# Tuning the lattice parameter a of CuBiH4 (Cmmm) by pressure

To find the pressure at which the lattice parameter a of CuBiH4 (Cmmm) comes to 6.0076 Å within 0.0100 Å, we ran LDA calculations in SIESTA 5.4.2. The possible settings were 0, 1, 2, 3 and 4 GPa, and runs were restricted to these.

The search began at 0 GPa. The result was 6.1503 Å. Because pressure usually shortens the lattice parameters and the last result was too high, the next setting followed directly: 2 GPa. Its run gave 6.0029 Å. It lay within the tolerance, and the search stopped there. Interpolating between the runs put the exact value of 6.0076 Å at about 1.94 GPa.